The question is which of 8 crystals of space group P1 that contain oxygen reaches a density of 4.2 g/cm³, within 0.3 g/cm³. I compute the candidates one by one with PBE in VASP 6.6.1.

The table gives the known mean atomic mass of each candidate.

```
candidate    mean atomic mass (u)
Cd5O2                       84.86
Tl3BiO4                    110.76
Mg8O7                       20.43
Si7N8O2                     20.04
In4O5                       59.92
TaPbO4                      75.36
BO2                         14.27
CaAl2Si6O16                 20.74
```

I chose candidates with this in mind: among crystals of space group P1 that contain oxygen, earlier results show that the density is mostly higher where the mean atomic mass is higher. My first calculation is for Cd5O2 and gives 7.8 g/cm³. To bring the value down, I pick In4O5, with a lower mean atomic mass (59.92 u), and get 6.9 g/cm³. That is too high, so I take a crystal with a lower mean atomic mass next: CaAl2Si6O16, with 20.74 u. It gives 2.3 g/cm³. I am ending the search without a match. From the results so far and the rule that guided the search, the crystal I want should have a mean atomic mass between 20.74 u and 59.92 u, but none of the untried candidates falls in that range. The closest result was that of CaAl2Si6O16, at 2.3 g/cm³.